**Searching crystals that contain magnesium for a target bulk modulus**

Which of the 13 crystals that contain magnesium reaches a bulk modulus of 24.2 GPa, within 2.0 GPa, follows from calculations with PBEsol in VASP, run for one candidate at a time. Each candidate already has a calculated mean nearest-neighbour distance from earlier work, listed here:

```
candidate              mean nearest-neighbour distance (Å)
MgHg2S3 (Imm2)                                        2.48
MgAgAs (half-Heusler)                                 2.68
MgZnSnO4 (Imma)                                       2.01
MgZn5Se6 (Pmm2)                                       2.45
Mg3PCl3 (Pm-3m)                                       2.59
Mg3As2 (P-3m1)                                        2.67
Mg2AlCuS4 (I-42m)                                     2.31
Mg3PH3 (Pm-3m)                                        2.39
MgCdHgS3 (P3m1)                                       2.49
MgCd3Se2S2 (Cm)                                       2.52
MgZn3Se2S2 (Cmm2)                                     2.38
Mg4TiSiO8 (P3m1)                                      1.82
K4Mg4Sb3As (I4mm)                                     3.05
```

For crystals that contain magnesium, earlier results link a larger mean nearest-neighbour distance to a lower bulk modulus in most cases. The choice of the next candidate follows this trend.

The first result, for MgAgAs, is 75.3 GPa. The value is too high, so K4Mg4Sb3As, with a larger mean nearest-neighbour distance of 3.05 Å, comes next and gives 24.7 GPa. With this match, the search concludes after two runs.